**Locating a target effective electron mass among crystals that contain bismuth**

The question is which of 12 crystals that contain bismuth has an effective electron mass of 0.52 mₑ, within 0.03 mₑ. The effective electron mass is calculated with LDA in VASP, one candidate at a time. The table below lists the band gap of every candidate, taken from earlier calculations.

| candidate | band gap (eV) |
|---|---|
| LaScAlBiO6 (R3) | 2.9 |
| KTi2BiO6 (Pmm2) | 2.4 |
| Ba6Na2BiSbO12 (R-3) | 2.2 |
| LaSc2BiO6 (P-3m1) | 1.4 |
| LiBiO3 (R-3c) | 0.8 |
| AlBiO3 (cubic perovskite) | 1.6 |
| Na2SnBiAsS6 (P3) | 0.8 |
| Bi2Se3 (Pnma) | 0.8 |
| MgHfBi2O6 (R3) | 3.0 |
| ScNbCo2Bi2 (R3m) | 0.9 |
| Li2Bi2Se3S (Imm2) | 0.4 |
| Ba2Bi2Se5 (P-3m1) | 0.4 |

Earlier results for crystals that contain bismuth show that those with a larger band gap mostly have a larger effective electron mass. The choice of candidate follows this rule.

Starting with Ba2Bi2Se5, the result is 0.20 mₑ. This result is too low, so a crystal with a larger band gap is taken next: LaSc2BiO6, with a band gap of 1.4 eV. It gives 0.52 mₑ. The crystal sought is thus found, its value meeting the target of 0.52 mₑ within the tolerance.